We want to find the shear strain between [010] and [100] at which SiC (Cmmm) has a Poisson's ratio of 0.286, allowing a tolerance of 0.001. The calculations use PBE+D3(BJ) in Quantum ESPRESSO. The available settings for this search are 0, +2.25, +4.5 and +6.75 %, so the answer has to be taken from these alone.

A first calculation at 0 % gives a value of 0.296. Since the value from the first run is too high and that run already used the end of the range, every remaining candidate lies on one side. The next candidate, +4.5 %, gives 0.291. The change was in the right direction but too small, so we go on to +6.75 % and obtain 0.286. Since this matches the target of 0.286 within the tolerance, no further runs are needed.